Using MACE with MACE-MPA-0+D3(BJ), we look for the share of O replaced by S at which the volume per atom of ZrHfN2O (Cm) comes to 12.59 Å³, to within 0.09 Å³. At settings other than 0, 33.3, 66.7 and 100 %, no runs can be done.

First run: 66.7 %, giving 13.29 Å³.

With the value above target and no direction yet known, a run at 100 % follows and yields 13.87 Å³.

Drawing a straight line through the last two points puts the target near 27 %, so 33.3 % comes next and gives 12.64 Å³.

This falls within the tolerance, so the search for 12.59 Å³ ends with three runs.